This section seeks the biaxial strain in the (11-20) plane at which Sc2AlGaO6 (P-6m2) attains a density of 4.452 g/cm³, to within 0.008 g/cm³, using PBEsol as implemented in VASP. Calculations are available only at -3.6, -2.4, -1.2 and 0 %, so the answer can be given only in terms of these settings.

Starting at 0 %, the first run returns 4.397 g/cm³. The present value is too low. Given that stretching a crystal usually lowers its density, the appropriate step is towards -2.4 %, and the run at that setting returned 4.504 g/cm³. A linear estimate based on the last two runs puts the target near -1.2 %. Since the closest setting available is -1.2 %, the run is made there, with a result of 4.452 g/cm³. With this value inside the tolerance, the search is complete, having taken three runs in total.